This search goes through 8 crystals that contain oxygen to find one with a mean nearest-neighbour distance of 2.211 Å within 0.010 Å. Candidates are calculated one by one using PBE in the unnamed plane-wave code. The table below lists the mean atomic mass of each candidate, which is already known.

\begin{tabular}{lr}
\hline
candidate & mean atomic mass (u) \\
\hline
Sr2NbFeO6 (P4/mmm) & 42.00 \\
BaSrTiRuO6 (P4/nmm) & 46.99 \\
ZrSiO4 (P-42\_1m) & 30.55 \\
ScPb2SbO6 (P4/mmm) & 67.71 \\
BiSbSe2O2 (Cmmm) & 86.78 \\
TaNbAl2N4O2 (P1) & 41.58 \\
TiWO5 (Pmn2\_1) & 44.53 \\
NaLiAg2O2 (C2/c) & 46.28 \\
\hline
\end{tabular}

We can use a trend from earlier results here. For crystals that contain oxygen, those with a higher mean atomic mass mostly also have a larger mean nearest-neighbour distance. Our first candidate, TaNbAl2N4O2, gives a mean nearest-neighbour distance of 1.837 Å. Too low. We pick ScPb2SbO6, whose mean atomic mass is higher at 67.71 u, and obtain 2.181 Å. The value is below the target, so we go to a higher mean atomic mass. BiSbSe2O2, with 86.78 u, gives 2.369 Å. The search stops here with no hit. Judging from the results and the selection rule, the mean atomic mass of the wanted crystal should lie between 67.71 u and 86.78 u, and no candidate left on the list has a mean atomic mass in that window. For reference, the nearest value came from ScPb2SbO6: 2.181 Å.